**Adjustment of share of Ni replaced by Pt to reach a set density for FeNi3 (Cu3Au type)**

For FeNi3 (Cu3Au type), the share of Ni replaced by Pt giving a density of 9.0 g/cm³, to within 0.5 g/cm³, was sought through a series of calculations with PBEsol in Quantum ESPRESSO. Calculations could be carried out only at 0, 33.3, 66.7, 83.3 and 100 %.

At 33.3 %, the starting point, the result was 12.8 g/cm³. The result was too high, and by itself it could not show the direction to take. A run at 66.7 % followed and gave 15.9 g/cm³. The result had moved away from the target. A run on the opposite side, at 0 %, gave 9.1 g/cm³. With this value inside the tolerance, the search was complete after three runs.